The runs below search 14 crystals that contain oxygen for one with a longitudinal speed of sound of 5.08 km/s, within 0.20 km/s. Candidates are taken in turn, and each is calculated with PBEsol in the unnamed code.

The following table lists the candidates together with their mean atomic masses, which were available beforehand.

```
candidate   structure  mean atomic mass (u)
MgTiO3           C2/m                  24.0
NbAlO4           C2/m                  30.6
Ca3MnO4        P4/mmm                  29.9
Hf2CO           P-3m1                  96.2
SiGe2SnO8        Immm                  35.0
Zn2AlInO5    P6_3/mmc                  39.2
Mn2ZnO6         P-31m                  30.1
RbLaSeO          Pmm2                  79.8
Si2GeSnO8          P1                  31.3
ZrO2         I4_1/amd                  41.1
ScSbO3            R3m                  42.9
ScAlGa2O6          R3                  30.7
Ba2TlRuO6       Fm-3m                  67.6
Mg3Zn2CdO6       P3m1                  34.3
```

Among crystals that contain oxygen, earlier results indicate that a higher mean atomic mass mostly goes with a lower longitudinal speed of sound, so the search was steered by the mean atomic mass of each candidate.

1. Calculating MgTiO3 first yields a longitudinal speed of sound of 8.04 km/s.
2. That result is too high, so the next candidate is a crystal with a higher mean atomic mass: Ba2TlRuO6, whose mean atomic mass is 67.6 u. It gives 5.19 km/s.

This crystal is therefore the one the search was looking for, found after two runs.